**Status of the search among crystals of the Cu3Au type for a wanted entropy at 298 K**

I have 11 crystals of the Cu3Au type to choose from, and I want one with an entropy at 298 K of 57.49 J/(K·mol of atoms) within 0.40 J/(K·mol of atoms). I compute the entropy at 298 K for one candidate at a time, with PET-OMAD-S in UPET. Here are the known values of the mean nearest-neighbour distance for the candidates, taken from earlier calculations.

```
candidate	mean nearest-neighbour distance (Å)
Cu3Rh	2.5663
LaPb3	3.4684
Mn3Fe	2.4360
Pd3Ir	2.7253
AgIr3	2.7441
Au3Rh	2.8274
LiGa3	2.8203
Ag3Rh	2.8165
Al3In	2.9752
MgPd3	2.7618
Pt3Sn	2.8309
```

Among crystals of the Cu3Au type, earlier results show that a larger mean nearest-neighbour distance mostly goes with a higher entropy at 298 K. I let this guide which candidate to try.

I started with Mn3Fe. Its entropy at 298 K comes out as 27.48 J/(K·mol of atoms). The value is below the target. I therefore chose LaPb3, with its larger mean nearest-neighbour distance of 3.4684 Å, and got 57.57 J/(K·mol of atoms). This is the crystal I was looking for, so the search ends after two runs.